Goal: find the pressure that gives SrCl2 (fluorite) a volume per atom of 25.80 Å³, to within 0.10 Å³. Method: PBEsol in VASP. The setting is limited to a fixed set. It can take 0, 1.5, 3 and 4.5 GPa, and nothing in between.

The search begins at 0 GPa, where the value is 27.55 Å³.

The value so far is too high. Since pressure lowers the volume per atom, the next setting is 1.5 GPa. It gives 26.57 Å³.

The linear estimate from the last two runs is about 2.7 GPa. We take 3 GPa, the closest available setting. The result is 25.76 Å³.

This meets the target of 25.80 Å³. The search took three runs.

For reference, the full list of runs follows. They are in the order they were done.

| pressure (GPa) | volume per atom (Å³) |
|---|---|
| 0 | 27.55 |
| 1.5 | 26.57 |
| 3 | 25.76 |